### Which of the crystals that contain vanadium has the volume per atom we want

Here we have 12 crystals that contain vanadium, and we want the one whose volume per atom is 9.911 Å³, give or take 0.400 Å³. The volume per atom of each candidate gets calculated with PET-MAD-S 1.6 in UPET, one after the other. Here is the mean atomic mass of each candidate, which is already known:

```
candidate,structure,mean atomic mass (u)
Li2VAgO4,P-6m2,29.59
TaVS5,Pm,56.03
Sr4VAlO8,C2/m,39.74
V3Sb2,R-3m,79.27
HfTiTaVSi8,Cm,56.91
TaNbV2Si4,Pmmm,61.01
VSi2,P6_222,35.70
VN,wurtzite,32.47
La2VMoN4,P-6m2,60.09
Ta3VSe10,Pm,98.82
ScV2N2Cl,P-6m2,35.05
VBe2,P6_3/mmc,22.99
```

So for crystals that contain vanadium, earlier results say the mean atomic mass and the volume per atom mostly rise together. A higher mean atomic mass tends to mean a larger volume per atom, and we pick on that basis. Starting with TaNbV2Si4, we get a volume per atom of 14.319 Å³. The value is too high. A crystal with a lower mean atomic mass is taken next, Sr4VAlO8 (39.74 u), and gives 12.852 Å³. That is too high, so a crystal with a lower mean atomic mass comes next: Li2VAgO4, with a mean atomic mass of 29.59 u. It gives 12.209 Å³. The result exceeds the target, and the search turns to a lower mean atomic mass. The choice is VBe2, at 22.99 u, which yields 9.656 Å³. So the search ends at VBe2, with 9.656 Å³, after four runs.